This search looks for the pressure giving Sr2ZnWO6 (Fm-3m) a mean nearest-neighbour distance of 2.1221 Å, with a tolerance of 0.0010 Å. Each run is a PBE calculation in VASP. We can run at 0, 2, 4 and 8 GPa and at no other settings.

At 0 GPa the calculation returns 2.1299 Å. 2 GPa was chosen next because pressure usually brings the atoms closer together and the last value was too high. It comes out at 2.1224 Å. Inside the tolerance, so no further runs are needed. Two runs in all.